We search 12 crystals of four elements for one with an effective hole mass of 2.198 mₑ. A deviation of up to 0.080 mₑ is accepted. Each candidate is calculated in turn with LDA in SIESTA 5.4.2. Earlier calculations give the band gap of each candidate. The table lists them.

| candidate | structure | band gap (eV) |
|---|---|---|
| YSc2InN4 | P1 | 0.628 |
| CaMg2BiAs | P3m1 | 0.612 |
| Mg3Zn3Se5S | Cm | 1.750 |
| Al4TeSe2S | R3m | 0.626 |
| LiGeBS4 | I-4 | 2.276 |
| AlGaSbAs | I2_12_12_1 | 0.735 |
| CaMg2CdS4 | Cm | 2.571 |
| GaBAsN | P-6m2 | 0.709 |
| ScAl2GaN4 | Cm | 3.261 |
| MgPbSeS | P3m1 | 0.894 |
| ScPbSe2I | I-4m2 | 0.768 |
| Mg2In2Te2S3 | P-3m1 | 1.007 |

For crystals of four elements, earlier results link band gap and effective hole mass. When the band gap is larger, the effective hole mass is mostly larger as well. This guides the search.

1. The first candidate is CaMg2CdS4. Its effective hole mass comes out at 1.721 mₑ.
2. Since the result is too low, the next candidate has a larger band gap. It is ScAl2GaN4, whose band gap is 3.261 eV. The calculation gives 2.207 mₑ.

This crystal meets the target within the tolerance. No further candidates are needed.